For a set of 12 films with (010) faces, a candidate with an electron affinity of 0.72 eV, within 0.10 eV, was sought. The calculations were performed with GPAW 26.7.0 and PBE0@PBE, one candidate at a time. The atomic positions and cell parameters had been optimized with r2SCAN before these calculations were performed.

Below, the band gap known from earlier calculations is tabulated for each of the candidates.

```
candidate	crystal structure	film	band gap (eV)
Y2O3(010)	Pccn	12.1 Å	4.5
Al4As3P(010)	Cm	4.0 Å	3.5
Li5AlO4(010)	Pmmn	6.4 Å	5.3
KClO3(010)	P2_1/m	8.4 Å	7.5
Lu2Se3(010)	Immm	11.0 Å	3.2
HgP4(010)	P2_1/c	7.8 Å	1.7
Nb2O5(010)	Pmmn	19.3 Å	3.9
LaTaO4(010)	P2/c	5.7 Å	7.1
RbK2Cl3(010)	Immm	6.4 Å	6.8
TlAgSe(010)	Pnma	9.2 Å	2.5
SiGe5(010)	Imm2	12.1 Å, H-capped	2.1
In2O3(010)	Pbcn	8.3 Å	2.4
```

The choice of the next candidate was based on earlier results for films with (010) faces, according to which a larger band gap is mostly accompanied by a smaller electron affinity.

The first candidate was LaTaO4(010), for which an electron affinity of 1.24 eV was obtained.

A crystal with a larger band gap was required, since the result was too high. For KClO3(010), with 7.5 eV, the calculation yielded 0.64 eV.

This crystal matches the target of 0.72 eV within the tolerance and was accordingly taken as the result of the search.